For GaIn4P5 (R3m), the lattice parameter a depends on the share of In replaced by Al. Runs with MACE-MPA-0+D3(BJ) in MACE 0.3.16 are used to find where it equals 6.670 Å, within 0.020 Å. Calculations can be run only at the settings 0, 25, 50, 87.5 and 100 %.

We begin at 50 %. The result is 6.908 Å.

The value exceeds the target. To learn the direction, we try 100 %, which gives 6.672 Å. This value is close enough to the target of 6.670 Å. No further run is needed.